For CdNiO2 (P3m1), the question is which thickness of a film with (11-20) faces gives a surface energy of 0.62 J/m² within 0.01 J/m². Each run is an LDA calculation in Quantum ESPRESSO. The entries for this crystal cover 4.9, 6.5, 8.1 and 9.8 Å and no other settings.

First run: 8.1 Å, giving 0.66 J/m². The value is above the target. With one point the direction is unknown, so the next run is at 9.8 Å, giving 0.62 J/m². The result lies within the tolerance, and the search stops here.